At which share of B replaced by C does the density of states near the Fermi level of YB6 (Pm-3m) come to 0.120 states/eV per atom, within 0.002 states/eV per atom? I settle this with revTPSS calculations in VASP. Before these calculations, I had relaxed the crystal structures with r2SCAN. I can run the calculations only at the following settings: 0, 4.17, 8.33 and 16.67 %.

Run 1 is at 8.33 %. It gives 0.166 states/eV per atom. The value is too high, but I do not yet know the direction. At 16.67 %, I obtain 0.236 states/eV per atom. The linear estimate from the last two runs is about 2.8 %. The closest setting is 4.17 %. It gives 0.127 states/eV per atom. The last change was correct in direction but insufficient. The run at 0 % gives 0.121 states/eV per atom. With this the target is met, and I close the search after four runs.